Selecting a crystal from crystals that contain selenium by its maximum zone-centre phonon frequency without LO shift

The aim of this numerical experiment is to find, among 14 crystals that contain selenium, one whose maximum zone-centre phonon frequency without LO shift is 294 cm⁻¹ within 6 cm⁻¹. The maximum zone-centre phonon frequency without LO shift is calculated with PBE+D3(BJ) in VASP, one candidate at a time. Values of the bulk modulus from earlier calculations are available for all candidates and are listed below.

| candidate | bulk modulus (GPa) |
|---|---|
| In4SeS3 (P1) | 35.49 |
| GaIn3Se4 (P3m1) | 27.41 |
| In2SeS (P3m1) | 28.01 |
| GaTlTeSe (P-6m2) | 26.46 |
| WMoSe4 (P-6m2) | 56.89 |
| WMoSe3S (Cm) | 58.30 |
| WMoTe2Se2 (Pmn2_1) | 48.38 |
| HfTaSe4 (P2/m) | 42.79 |
| NbSbSe4 (P2/m) | 39.05 |
| ReTeSe (P-3m1) | 43.36 |
| Ga3InTe2Se2 (P3m1) | 27.70 |
| In4Te2SeS (Cm) | 24.83 |
| InSe (R3m) | 26.99 |
| WMoSe2S2 (P3m1) | 61.20 |

In earlier results for crystals that contain selenium, those with a higher bulk modulus have mostly shown a higher maximum zone-centre phonon frequency without LO shift too, and the selection of candidates relies on this.

1. The first candidate is Ga3InTe2Se2, for which the maximum zone-centre phonon frequency without LO shift comes out as 282 cm⁻¹.
2. Because the last result is too low, we move to In2SeS, whose bulk modulus of 28.01 GPa is higher. The calculation yields 273 cm⁻¹.
3. With In2SeS the value moved in the wrong direction, so the bulk modulus alone does not decide the result. Nevertheless, the search is continued. Since the result lies below the target, we turn to a crystal with a higher bulk modulus, namely In4SeS3 at 35.49 GPa. It gives 286 cm⁻¹.
4. From the last two results on a straight line, the target lies at about 40.09 GPa in bulk modulus. The run on NbSbSe4 (39.05 GPa) gives 245 cm⁻¹.
5. For NbSbSe4 the result departs from the target instead of approaching it, so the bulk modulus cannot be all that matters. The search goes on from here. Since the result lies below the target, we turn to a crystal with a higher bulk modulus, namely WMoTe2Se2 at 48.38 GPa. It gives 298 cm⁻¹.

With this value inside the tolerance, the crystal sought has been found, and the search ends after five runs.